The aim is to find the biaxial strain in the (0001) plane at which TaSe2 (CdI2 type) has a maximum zone-centre phonon frequency without LO shift of 283 cm⁻¹, to within 1 cm⁻¹. The runs use PBE+D3(BJ) in GPAW. The choice is limited to -4.5, -3, -1.5 and 0 %. Settings in between can't be run.

We start at 0 % and get 269 cm⁻¹. Too low on the first run, at the edge of the range. Only one direction is left to search. With −1.5 %, the result is 275 cm⁻¹. The linear estimate from the last two runs is about −3.5 %. The closest available setting is −3 %, and it gives 280 cm⁻¹. The last two runs, joined by a straight line, point to about −3.9 %. So the next run is at −4.5 %, the nearest setting available, and it gives 283 cm⁻¹. This meets the target, and we stop.